### Finding the biaxial strain in the (001) plane at which TiNb2MoC2 (Cm) reaches a chosen volume per atom

We want to know the biaxial strain in the (001) plane for which the volume per atom of TiNb2MoC2 (Cm) comes to 12.748 Å³ within 0.030 Å³. Calculations with MACE-MPA-0, carried out in MACE, will tell us. You are limited to the settings -4.5, -3, -1.5 and 0 %, and no runs can be made at values in between.

Our first run is at −1.5 %, and it comes out at 13.121 Å³.

Since the value is too high and stretching a crystal usually gives it more volume, there is no need to test settings on the other side. The next run, at −4.5 %, produces 12.762 Å³. The result is within the accepted tolerance, so we can stop.